Target: a mean nearest-neighbour distance of 2.633 Å ± 0.001 Å for Ga5In2Sb5As2 (Cm). Parameter varied: biaxial strain in the (100) plane. Method: PET-OMat-S, UPET. The protocol allows calculations at -1, -0.5, 0, +0.5 and +1 % and at no intermediate or further settings.

The first run is made at 0 % and gives 2.628 Å.

At this stage the result is too low, and stretching a crystal usually moves its atoms apart. Setting +0.5 % is therefore run next. It gives 2.633 Å.

The value is within the tolerance, which ends the search after two runs.